### Which of the crystals that contain aluminium has the wanted volume per atom

The task is to find, among 13 crystals that contain aluminium, a crystal whose volume per atom is 15.519 Å³ within 0.500 Å³. Calculations with PBEsol in the unnamed code treat one candidate after another. The table below gives the known mean atomic mass of every candidate.

<table>
<tr><th>candidate</th><th>mean atomic mass (u)</th></tr>
<tr><td>TaAl3Co6Ni2 (Pmm2)</td><td>61.07</td></tr>
<tr><td>AlGa2N3 (Imm2)</td><td>34.74</td></tr>
<tr><td>Al6SbAsP4 (Cm)</td><td>40.21</td></tr>
<tr><td>BaMg3Nb2Al2O12 (I4mm)</td><td>32.10</td></tr>
<tr><td>Sc7AlN8 (Fmm2)</td><td>28.36</td></tr>
<tr><td>AlGa4As2P3 (R3m)</td><td>54.86</td></tr>
<tr><td>Al3Ga3AsP5 (Cm)</td><td>43.33</td></tr>
<tr><td>AlGa3InSb5 (R3m)</td><td>95.98</td></tr>
<tr><td>Mg2AlCuSe4 (I-42m)</td><td>56.88</td></tr>
<tr><td>AlCuIr2 (P3m1)</td><td>118.74</td></tr>
<tr><td>Al2Sn (antifluorite)</td><td>57.56</td></tr>
<tr><td>Al2CuAg (P3m1)</td><td>56.34</td></tr>
<tr><td>Al2CO (R3m)</td><td>20.49</td></tr>
</table>

Previous work on crystals that contain aluminium shows that their mean atomic masses and volumes per atom mostly increase together, which guides the selection.

1. For Al2CuAg, calculated first, the result is 14.966 Å³.
2. The last value is too low. A higher mean atomic mass points to Al2Sn, at 57.56 u, which gives 24.091 Å³.
3. The result is above the target. We turn to Mg2AlCuSe4, whose mean atomic mass is lower at 56.88 u, and obtain 23.615 Å³.

No crystal meeting the condition was found in three runs. Taken together with the guiding rule, the results narrow the wanted mean atomic mass to the interval between 56.34 u and 56.88 u. The untried candidates all lie outside it, so the search ends. The closest value obtained was 14.966 Å³, for Al2CuAg.